## A search over the strain along [0001] under uniaxial stress for a target mean nearest-neighbour distance of SiGeSn2 (P3m1)

Calculations with PET-OMAD-S in UPET 0.3.1 are used to find a strain along [0001] under uniaxial stress for SiGeSn2 (P3m1). At that setting, the mean nearest-neighbour distance should equal 2.592 Å within 0.001 Å. Only the settings 0, +1, +2 and +3 % can be computed. Values between them are not available.

The search starts at +1 %, which gives 2.581 Å.

The current value is too low. We recall that stretching a crystal usually moves its atoms apart. This points to +2 % as the next setting, and the calculation gives 2.587 Å.

A straight line through the last two runs reaches the target at about +2.8 %. The nearest available setting is +3 %. It gives 2.592 Å.

This is within the tolerance. No further run is needed.